## Finding the strain along [010] under uniaxial stress at which ZrHf2NiSi4 (Pm) reaches a given mean nearest-neighbour distance

The task is to determine the strain along [010] under uniaxial stress that brings the mean nearest-neighbour distance of ZrHf2NiSi4 (Pm) to 2.4862 Å, allowing a deviation of 0.0008 Å. Each run is an r2SCAN calculation in VASP 6.6.1. Consider only -1, 0, +1 and +2 %, since runs at any other setting are not possible here.

The run at 0 % returns 2.4749 Å. With the value too low, the next setting is chosen on the side indicated by the fact that stretching a crystal usually moves its atoms apart. This is +1 %, and the result is 2.4804 Å.

A linear estimate based on the last two runs gives about +2.1 %. At +2 %, the nearest available setting, the result is 2.4866 Å. This meets the target of 2.4862 Å within the tolerance. The search ends after three runs.